Which of 14 crystals of space group P-6m2 has a density of 9.77 g/cm³, within 0.30 g/cm³? The density is calculated for one candidate at a time, with PBEsol in Quantum ESPRESSO 7.5.

For every candidate, the mean atomic mass is already available:

```
candidate   mean atomic mass (u)
Al3Ir                         68
PtRh3                        126
BaSrO2                        64
Sc2GaAs2P                     57
In2CdSnO6                     56
Li5Mg                         10
Sc2GaP3                       42
Ba2Cu2CS                      74
LaYO3                         55
LiCuAu2Se2                   104
Cd2TeSe                      108
YCuSO                         50
TiMoN2                        43
MnMo3P4                       58
```

We choose by mean atomic mass. For crystals of space group P-6m2, a higher mean atomic mass has mostly gone with a higher density. Li5Mg is calculated first. Its density is 0.79 g/cm³. Below the target. The next candidate, Ba2Cu2CS, has a higher mean atomic mass of 74 u. It gives 6.20 g/cm³. Linear estimate for the mean atomic mass: about 116 u. Nearest remaining candidate: Cd2TeSe, with 108 u. Result: 7.14 g/cm³. The result is below the target. We pick a crystal with a higher mean atomic mass. This is PtRh3, at 126 u. It gives 14.97 g/cm³. Answer: none. After four runs, the wanted mean atomic mass should fall between 108 u and 126 u. None of the remaining candidates has a mean atomic mass in that interval. The nearest result was Cd2TeSe's, at 7.14 g/cm³.